# Looking through point defects in crystals that contain aluminium for a suitable substitution energy

There are 13 point defects in crystals that contain aluminium to choose from, and the one wanted has a substitution energy of −1.70 eV, to within 0.40 eV. Its substitution energy is found by calculations with MACE-MPA-0+D3(BJ) in MACE, done for one candidate after another.

Earlier calculations give the change in volume per atom for every candidate, as shown in the following table.

| candidate | crystal structure | defect | change in volume (%) |
|---|---|---|---|
| Sc3AlN4 | I4/mmm | O-doped, cell of 32 atoms | −0.37 |
| Sr3Al2O6 | I4/mmm | P-doped, cell of 44 atoms | 3.97 |
| Al3B2P5 | Imm2 | C-doped, cell of 30 atoms | −3.63 |
| YAl3N4 | P3m1 | S-doped, cell of 32 atoms | 3.55 |
| Al7As6P | Imm2 | Cd-doped, cell of 28 atoms | 2.31 |
| Al2Se2BrCl | Pmm2 | Te-doped, −1.2% biaxial strain in the (001) plane, cell of 24 atoms | 2.66 |
| GaAlAs2 | P3m1 | Cd-doped, cell of 48 atoms | 1.10 |
| AlGaO3 | C2/m | Cd-doped, cell of 30 atoms | 5.16 |
| AlN | wurtzite | O-doped, cell of 48 atoms | 0.36 |
| AlGa3As2P2 | Cm | Cd-doped, cell of 32 atoms | 1.52 |
| Al3NO3 | R-3m | Ge-doped, cell of 28 atoms | 9.26 |
| Al4TeSe2S | P3m1 | Ge-doped, +0.75% biaxial strain in the (0001) plane, cell of 32 atoms | −0.52 |
| ScAl2InN4 | I-4 | Si-doped, −1% biaxial strain in the (001) plane, cell of 32 atoms | −2.65 |

Earlier results for point defects in crystals that contain aluminium show that those with a larger change in volume per atom mostly also have a higher substitution energy. This was used to guide the choice of candidates. The first candidate is Cd-doped AlGa3As2P2, and its substitution energy comes out as 1.17 eV. The result lies above the target, so Ge-doped Al4TeSe2S is tried next, as its change in volume per atom is smaller (−0.52 %). It gives 0.97 eV. This is too high, so the next candidate has a smaller change in volume per atom: Si-doped ScAl2InN4, with −2.65 %. It gives −2.09 eV. Since this lies within the tolerance, this crystal is the one being searched for.